This search covers 9 crystals of space group P-31m that contain oxygen and targets a band gap of 4.1 eV within 0.1 eV. The band gap is calculated for each candidate in turn, with HSE06 in VASP. Structural relaxation was done separately, with PBEsol.

The mean atomic mass is already known for each candidate and is listed below.

```json
[
  {"candidate": "Sc2GaIn3Cu6O12", "mean atomic mass (u)": 45},
  {"candidate": "ScGa2In3Cu6O12", "mean atomic mass (u)": 46},
  {"candidate": "CaAs2O6", "mean atomic mass (u)": 32},
  {"candidate": "SrSb2O6", "mean atomic mass (u)": 47},
  {"candidate": "PtAs2O6", "mean atomic mass (u)": 49},
  {"candidate": "NiAs2O6", "mean atomic mass (u)": 34},
  {"candidate": "CdP2O6", "mean atomic mass (u)": 30},
  {"candidate": "AlGaCu2O4", "mean atomic mass (u)": 36},
  {"candidate": "CaSb2O6", "mean atomic mass (u)": 42}
]
```

Since earlier results for crystals of space group P-31m that contain oxygen mostly pair a higher mean atomic mass with a smaller band gap, we choose candidates accordingly.

Our first calculation, for CaAs2O6, yields 5.4 eV. The result is above the target. Next is NiAs2O6, with a higher mean atomic mass of 34 u, giving 4.1 eV. The search ends here, since this crystal is the one that matches 4.1 eV.